### Picking one of the films with (001) faces that contain iron by its net spin moment per atom

Using PBEsol in VASP, I went through 14 films with (001) faces that contain iron one at a time to find one with a net spin moment per atom of 1.64 μB, allowing 0.07 μB. Earlier calculations had given the density of states near the Fermi level for every candidate, listed below.

| candidate | crystal structure | film | DOS within 0.2 eV of the Fermi level (states/eV per atom) |
|---|---|---|---|
| FeCoMoB4(001) | – | 12 Å, Co at the surface | 0.6 |
| Cd3Fe2O5(001) | – | 12 Å, Fe at the surface | 0.8 |
| MnAl2FeSn2(001) | P-4m2 | 12.0 Å | 0.7 |
| CrAl2FeGe2(001) | P-4m2 | 11.5 Å | 0.6 |
| FeOsMoB4(001) | – | 12 Å, Os at the surface | 0.5 |
| FeTe2(001) | Pnnm | 7.7 Å | 0.5 |
| MnFe2(001) | Fmmm | 17.8 Å | 1.2 |
| FeCo2Se4(001) | C2/m | 5.3 Å | 0.9 |
| Ta2Fe7(001) | – | 13 Å, Ta at the surface | 1.1 |
| Li2TiFeO4(001) | – | 8 Å, Fe at the surface | 0.3 |
| Fe2Co3(001) | C2/m | 7.9 Å | 1.1 |
| MnFe2Se3(001) | – | 8 Å, Fe at the surface | 1.8 |
| MgFe2O3(001) | – | 13 Å, Fe at the surface | 0.5 |
| Fe2CoO3(001) | – | 13 Å, Fe at the surface | 0.6 |

Among films with (001) faces that contain iron, earlier results showed density of states near the Fermi level and net spin moment per atom mostly rising together: a higher density of states near the Fermi level usually meant a larger net spin moment per atom. This guided the choice.

I started with FeCo2Se4(001), which gave 0.54 μB. Too low, so I moved to a higher density of states near the Fermi level and tried MnFe2(001), whose density of states near the Fermi level is 1.2 states/eV per atom. The result was 1.69 μB. That matched the target of 1.64 μB within the tolerance, which made this crystal the answer.